Search among crystals of space group R-3 for a target formation energy

The question was which of 14 crystals of space group R-3 had a formation energy of -1.805 eV/atom, within 0.090 eV/atom. It was answered by SevenNet-l3i5+D3(BJ) calculations in SevenNet 0.13.0, one candidate after another. The following table lists the mean atomic mass of each candidate, which was known before any calculation.

| candidate | mean atomic mass (u) |
|---|---|
| Al3GaO6 | 24.67 |
| Ba2Hf7Se16 | 111.51 |
| AlGaO3 | 28.94 |
| In2O3 | 55.53 |
| ScIn3O6 | 48.54 |
| Ba2Hf7O16 | 71.20 |
| Al3InO6 | 29.18 |
| LaI3 | 129.90 |
| RbSbF6 | 40.15 |
| Ba2Zr2Ti3O12 | 41.72 |
| SiSbTe3 | 106.53 |
| Ba2Hf7S16 | 81.48 |
| LiNbO3 | 29.57 |
| La2ScAlO6 | 44.58 |

Earlier results for crystals of space group R-3 showed that those with a higher mean atomic mass mostly had a higher formation energy. This guided the choice of candidates.

1. The search began with RbSbF6, whose formation energy came out as -2.667 eV/atom.
2. The value fell short of the target, so the search moved to a higher mean atomic mass, taking Ba2Hf7O16 (71.20 u). It gave -3.523 eV/atom.
3. The result for Ba2Hf7O16 moved away from the target, against the rule of thumb, so the mean atomic mass was not all that mattered. The search continued. Being too low, this pointed to a crystal with a higher mean atomic mass. The choice was LaI3, with 129.90 u, and it gave -1.826 eV/atom.

With this, the crystal matching -1.805 eV/atom had been found, after three runs.